**Finding the strain along [100] under uniaxial stress that gives BaSrHf2O6 (Cmmm) a chosen band gap**

We want the band gap of BaSrHf2O6 (Cmmm) to come to 5.34 eV, give or take 0.01 eV, by changing the strain along [100] under uniaxial stress. Each run is a calculation with HSE06@PBE in GPAW. The crystal structures used here had been relaxed beforehand with PBEsol. Only the following settings are available for runs: -1.5, -0.75, 0, +0.75 and +1.5 %.

At -1.5 %, the starting point, the result is 5.43 eV.

The result at the extreme setting exceeds the target, which leaves settings on a single side. Of these, 0 % is the next to run, and it returns 5.38 eV.

From a straight line through the last two points we estimate +1.20 %. The closest setting available is +1.5 %, giving 5.34 eV.

We can stop here: at +1.5 % the value is 5.34 eV, close enough to the target of 5.34 eV.